### Search among point defects in crystals that contain platinum for a given substitution energy

I want to find which of the 9 point defects in crystals that contain platinum reaches a substitution energy of 4.09 eV, within 0.10 eV. To answer this I calculate one candidate at a time with r2SCAN in the unnamed code.

For each candidate, the change in volume per atom is known from earlier calculations:

```
candidate,crystal structure,defect,change in volume (%)
Ti3PtSi4,Pm,"Mo-doped, cell of 32 atoms",-0.411
Al3Pt2,P-3m1,"Pb-doped, cell of 45 atoms",1.626
Pt3Rh,P4/mmm,"Pd-doped, +2.4% biaxial strain in the (001) plane, cell of 32 atoms",-0.093
ThLaPt4Si4,Cmmm,"Ga-doped, cell of 30 atoms",1.175
Pt,fcc,"Mg-doped, cell of 27 atoms",-0.176
BaPtSi3,I4mm,"Ag-doped, cell of 25 atoms",1.480
CuPt,R-3m,"Ag-doped, cell of 32 atoms",0.384
CoPtO2,R-3m,"Cl-doped, cell of 28 atoms",3.985
Rb2PtCl6,Fm-3m,"K-doped, cell of 36 atoms",-0.682
```

Among point defects in crystals that contain platinum, a larger change in volume per atom has mostly gone with a higher substitution energy in earlier results, so I chose the next candidate on that basis. I began with Pd-doped Pt3Rh. Its substitution energy comes out as 0.03 eV. The value lies below the target, which points to a larger change in volume per atom. The next candidate is Cl-doped CoPtO2, with 3.985 %, and it yields 4.07 eV. This crystal meets the criterion, so I stopped after two runs.